We determine the shear strain between [100] and [010] at which the effective electron mass of HfO2 (Pca2_1) reaches 1.76 mₑ within 0.01 mₑ, using PBEsol calculations in Quantum ESPRESSO 7.5. Calculations are available only at the following settings: 0, +1.5, +3 and +4.5 %.

Starting at 0 %, the calculation returns 1.85 mₑ. With the first result, obtained at the end of the range, exceeding the target, the remaining candidates all lie on one side. +1.5 % follows and yields 1.84 mₑ. The last step moved toward the target but not far enough. The next run, at +3 %, gives 1.80 mₑ. From a straight line through the last two runs, the target lies at about +4.5 %. The run at +4.5 %, the closest available setting, gives 1.76 mₑ. With this result inside the tolerance, the search concludes after four runs.